Finding the pressure that gives Sr2CoWS6 (Fm-3m) the wanted mean nearest-neighbour distance

We want the pressure at which Sr2CoWS6 (Fm-3m) has a mean nearest-neighbour distance of 2.44 Å, within 0.01 Å. The calculations for this are done with PET-OMat-S in UPET. One practical point before we go on: calculations can be done only at 0, 2, 4 and 8 GPa.

The first run, at 0 GPa, gives 2.55 Å. The current result is too high. We can use what we know, namely that pressure usually brings the atoms closer together, to pick 2 GPa as the next setting. It gives 2.51 Å.

With a straight line through the two latest results, we expect the target near 5.5 GPa. The nearest setting we have is 4 GPa, and there we get 2.48 Å. If we draw a straight line through the last two results, it hits the target at about 6.7 GPa. We run the nearest available setting, 8 GPa, and get 2.44 Å. We have hit the target of 2.44 Å closely enough, so no more runs are needed. In total the search took four runs.